For 13 crystals that contain copper, a Debye temperature of 190 K is sought, within 7 K. One candidate at a time is calculated, using r2SCAN in VASP.

Values of volume per atom from earlier calculations are available for all candidates. They are shown here.

| candidate | volume per atom (Å³) |
|---|---|
| AlCd2CuSe4 (I-4) | 24.99 |
| GaCuSe2 (I-42d) | 21.84 |
| CuI (zinc blende) | 27.26 |
| InCuSeS (Pmm2) | 22.84 |
| AlCuHg2Se4 (I-4) | 25.27 |
| CuBr (zinc blende) | 22.65 |
| Al4Cu2AsPSe4 (C222) | 21.60 |
| Cu3Pt (Cu3Au type) | 12.54 |
| ScCu (CsCl type) | 17.05 |
| Al3CuAs2S2 (P-4m2) | 20.51 |
| CuCl (zinc blende) | 19.23 |
| BaCu2S2 (I4/mmm) | 19.10 |
| Y2InCu (P4/mmm) | 24.14 |

For crystals that contain copper, earlier results indicate that a larger volume per atom mostly goes with a lower Debye temperature. The candidates are chosen with this in mind.

The search begins with AlCuHg2Se4. It gives 202 K. The result is too high. A larger volume per atom is therefore sought. CuI is chosen (27.26 Å³), and it gives 187 K. A value of 187 K is found for CuI. This meets 190 K. All together, two runs were needed.